At which biaxial strain in the (001) plane does the band gap of HfTiPb2O6 (I4/m) reach 2.16 eV, to within 0.01 eV? Calculations with PBE in VASP answer the question. The available runs cover -2.25, -1.5, -0.75 and 0 % and nothing in between.

The first run, at −0.75 %, gives 2.20 eV.

The value is above the target. One point gives no direction, so we try 0 % next and get 2.21 eV.

The last change was in the wrong direction. A run at −1.5 %, on the other side, yields 2.16 eV.

The value meets the target of 2.16 eV within the tolerance. The search is complete after three runs.